## Search over biaxial strain in the (0001) plane for a set density of Zn2PCl (P3m1)

The question is which biaxial strain in the (0001) plane brings the density of Zn2PCl (P3m1) to 3.62 g/cm³, within 0.01 g/cm³. Calculations with PBE+D3 in VASP answer it. The available settings are 0, +1, +2 and +3 %. No others can be run.

Starting at 0 % yields 3.67 g/cm³.

So far the result is too high. Since stretching a crystal usually lowers its density, the next setting is +1 %. It gave 3.62 g/cm³.

The value falls inside the tolerance. The search took two runs in all.